Using r2SCAN in VASP, I searched for the biaxial strain in the (001) plane at which Cu2ZnSnS4 (I-4) has a density of 4.69 g/cm³, within 0.01 g/cm³. Calculations are possible at -2.4, -1.6, -0.8 and 0 % only, and at no other setting.

At -0.8 %, the first run gives 4.63 g/cm³.
So far the value is too low. Since stretching a crystal usually lowers its density, I moved to -2.4 %, which gives 4.69 g/cm³.
I accepted this value, since it lies within the tolerance, and made no further runs.